## Search among crystals that contain aluminium for a given formation energy

The 14 crystals that contain aluminium considered here are calculated one at a time with PBE in VASP, until one gives a formation energy of -2.964 eV/atom within 0.100 eV/atom. The table below lists the volume per atom for each candidate, taken from earlier calculations.

| candidate | volume per atom (Å³) |
|---|---|
| Sc4AlInBN7 (Cm) | 11.2 |
| TmCr4Al8 (I4/mmm) | 15.4 |
| La2AlGaO6 (R-3) | 11.7 |
| Al3Ga5As8 (Cm) | 23.7 |
| ZrHfAl4C5 (R3m) | 12.0 |
| Al3Ni2Ge (Fd-3m) | 13.9 |
| SrHfAl2O6 (R32) | 10.5 |
| AlGa2In2N5 (C222_1) | 13.1 |
| Lu2AlCo2 (Fdd2) | 17.7 |
| AlCo (Pmm2) | 12.2 |
| AlGa5N6 (P31m) | 11.6 |
| AlGa2As3 (C222_1) | 23.7 |
| Mn7Cr3Al16 (R3m) | 13.9 |
| Li3Al2Pd3 (Pmm2) | 14.4 |

In earlier results for crystals that contain aluminium, those with a larger volume per atom have mostly shown a higher formation energy. The search makes use of this.

Starting with Sc4AlInBN7, one obtains -1.039 eV/atom. The value lies above the target, so SrHfAl2O6, whose volume per atom of 10.5 Å³ is smaller, is calculated next, giving -3.001 eV/atom. As the value meets the target of -2.964 eV/atom within the tolerance, the search ends with this crystal.